Among 10 crystals that contain zirconium, I looked for one with a bulk modulus of 230.56 GPa (within 5.00 GPa), calculating the candidates one after another with PET-OMat-S in UPET 0.3.1.

Here are the values of mean nearest-neighbour distance for the candidates, all from earlier calculations:

| candidate | mean nearest-neighbour distance (Å) |
|---|---|
| Zr4V4ReW3 (C2/m) | 2.775 |
| ZrHf3CN (Amm2) | 2.260 |
| ZrRuSb (P31m) | 2.711 |
| ZrTaNb2N4 (P4mm) | 2.227 |
| ZrInFeAu (P4mm) | 2.839 |
| CaZrCo4Si4 (C2/m) | 2.382 |
| Zr2Hf2CN3 (C2/m) | 2.279 |
| Zr2TaNbC2N2 (Pc) | 2.232 |
| ZrTaGe2 (R-3m) | 2.663 |
| Zr2TaNbC2N2 (Pm) | 2.242 |

The choice of candidates is guided by earlier results for crystals that contain zirconium, in which a larger mean nearest-neighbour distance has mostly gone together with a lower bulk modulus.

First up is ZrTaGe2, with a result of 127.96 GPa.

Being too low, this calls for a candidate with a mean nearest-neighbour distance that is smaller. Zr2Hf2CN3, at 2.279 Å, gives 238.71 GPa.

As the result lies above the target, the search continues with CaZrCo4Si4, where the mean nearest-neighbour distance is larger at 2.382 Å, and obtains 146.65 GPa.

Unfortunately this one ends without a hit. Every result so far, read together with the rule that steered the search, points to a mean nearest-neighbour distance between 2.279 Å and 2.382 Å, and none of the candidates we haven't tried yet lies in that range. For the record, Zr2Hf2CN3 came closest to 230.56 GPa with 238.71 GPa.